## Which biaxial strain in the (0001) plane gives Fe2Co4SiPb (R-3m) the wanted in-plane stress

The question here is which biaxial strain in the (0001) plane brings the in-plane stress of Fe2Co4SiPb (R-3m) to -1.26 GPa, within 0.30 GPa. I ran PET-OMat-S in UPET to find it. The available runs cover -1, -0.5, +0.5 and +1 % and nothing in between.

I start at +0.5 % and get 1.28 GPa. At this point the value was too high, and it is known that more stretching needs more tensile stress. Following that, I tried -1 %, which gave -2.56 GPa.

The linear estimate from the last two points is -0.49 %. I take -0.5 % as the nearest available setting. It gives -1.28 GPa. That is close enough, so no further runs were needed.